# Which of the crystals that contain arsenic has the wanted density

We want a crystal with a density of 7.5 g/cm³, to within 0.2 g/cm³, from a list of 15 crystals that contain arsenic. The calculations, with PET-OMAD-S in UPET 0.3.1, go one candidate at a time. The mean atomic mass of every candidate is already known and is listed in the table below.

```
candidate       structure  mean atomic mass (u)
Nb3As               Pm-3n                  88.4
TlBAsP                R3m                  80.3
Ga5Sb4As              R3m                  91.1
Al6Sb3AsP2             Cm                  55.3
In8As4P3N             R3m                  82.8
BaPd2AsP             Cmm2                  91.2
CaPb2BiAs            P3m1                 147.7
Ga7Sb4As3              Cm                  85.7
ScGaAsP               R3m                  55.1
AlIn2Sb2As           Imm2                  95.8
Na6AsPSe8             P-4                  54.7
Al5In3Sb2As2P4         Cm                  62.3
InBAs2              P-4m2                  68.9
Al7Ga2As6P3            Cm                  48.4
ScAl2As3            P-6m2                  53.9
```

In earlier results for crystals that contain arsenic, the mean atomic mass and the density have mostly risen together, so that a higher mean atomic mass meant a higher density. The search follows this trend.

The first candidate is Al7Ga2As6P3, whose density comes out at 3.7 g/cm³. Since the value falls short, the search moves to BaPd2AsP, whose mean atomic mass of 91.2 u is higher. It gives 7.4 g/cm³. This is close enough to the target of 7.5 g/cm³, so this crystal is the one the search was looking for, found after two runs.